**Searching crystals that contain oxygen for a chosen volume per atom**

Which of 15 crystals that contain oxygen has a volume per atom of 15.5 Å³, within 0.3 Å³? We calculate the volume per atom with MS0 in VASP, one candidate at a time. Our starting point is the mean atomic mass of each candidate, listed below.

```
candidate          mean atomic mass (u)
SrTaNO2 (P4mm)                    62.91
ZrTiO4 (I-4m2)                    33.85
YGaO3 (R-3c)                      41.33
ScAuO2 (P6_3/mmc)                 68.48
Sr2SiGeO6 (Fm-3m)                 37.19
Ti2N2O (Cmc2_1)                   27.95
Sr3MgO (Pm-3m)                    60.63
As2SeO2 (I4/mmm)                  52.16
K2TaNbO6 (R3m)                    44.80
LiNbO2 (P6_3/mmc)                 32.96
Ba2ZrPbO6 (Fm-3m)                 66.91
Mg3Cd2O5 (R-3m)                   37.77
Ba2InBiO6 (Fm-3m)                 69.45
Ca2SiGeO6 (Fm-3m)                 27.69
Ba2SiGeO6 (Fm-3m)                 47.14
```

For crystals that contain oxygen, earlier results link a higher mean atomic mass to a larger volume per atom in most cases. We let this steer the search.

First we calculate SrTaNO2, which gives a volume per atom of 13.7 Å³. We need a higher value, so we choose ScAuO2, with a higher mean atomic mass of 68.48 u. Its result is 14.0 Å³. Since the value lies below the target, we move to a higher mean atomic mass and take Ba2InBiO6, at 69.45 u. It yields 15.4 Å³. This crystal meets the requirement, and we end the search.